**Search over pressure for a target lattice parameter c of ZrTaGe2 (Pmm2)**

This section determines the pressure for which ZrTaGe2 (Pmm2) has a lattice parameter c of 5.2858 Å, with a tolerance of 0.0060 Å. The calculations were done with Quantum ESPRESSO at the PBEsol level. Settings other than 0, 2.5, 5 and 10 GPa cannot be run.

A first calculation at 0 GPa yields 5.3544 Å.

Given that the present value is too high and that pressure usually shortens the lattice parameters, the appropriate next setting is 5 GPa. It gives 5.2877 Å.

The deviation from the target is within the tolerance, which ends the search.